At which biaxial strain in the (001) plane does the density of Sc2AlN3 (Immm) come to 4.46 g/cm³, within 0.02 g/cm³? Calculations with LDA, run in SIESTA, are used to answer this. Runs can be performed at the following settings only: -3, -1.5, 0, +1.5 and +3 %.

A first run at 0 % gives 4.37 g/cm³. The value so far is too low. Since stretching a crystal usually lowers its density, -3 % was run next. It gave 4.57 g/cm³. The last two runs, joined by a straight line, point to about -1.3 %. At -1.5 %, the nearest available, 4.47 g/cm³ is obtained. The target is reached within the tolerance, and the search is stopped.